### Dependence of the lattice parameter a of Ba3ZnP2S (P4/mmm) on pressure

The aim was to find the pressure that brings the lattice parameter a of Ba3ZnP2S (P4/mmm) to 4.575 Å, within 0.003 Å. The calculations used PET-MAD-S 1.6 in UPET. Runs can be performed at 0, 0.5, 1 and 1.5 GPa, and at no other setting.

The initial run at 0.5 GPa resulted in 4.613 Å. So far the result is too high. It is known that pressure usually shortens the lattice parameters. The search therefore moves to 1.5 GPa. There the value is 4.576 Å. This lies within the tolerance of the target value. No further runs are needed.